At which biaxial strain in the (100) plane does the density of SrRu2PbO6 (I-42m) come to 7.631 g/cm³, within 0.010 g/cm³? We answered this with MACE-MPA-0 calculations in MACE. Only 0, +0.8, +1.6 and +2.4 % are available as settings for the runs.

We started at 0 %. This gives 7.751 g/cm³.

It is known that stretching a crystal usually lowers its density. The result so far was too high, so the next setting was +0.8 %. This gave 7.702 g/cm³.

The linear estimate is +1.96 %. The nearest setting we can use is +1.6 %. It gives 7.652 g/cm³.

The target was not yet reached, so we went on to +2.4 %. It gives 7.600 g/cm³.

+1.6 % and +2.4 % are adjacent settings, and the target of 7.631 g/cm³ falls between their results. Neither result lies within the tolerance. The search therefore ends without a match. The nearest result is 7.652 g/cm³, from +1.6 %. By linear interpolation, the target would be reached near +1.92 %.

Each run from the steps above is given in the table below, in the order performed.

```
strain (%),density (g/cm³)
0,7.751
0.8,7.702
1.6,7.652
2.4,7.600
```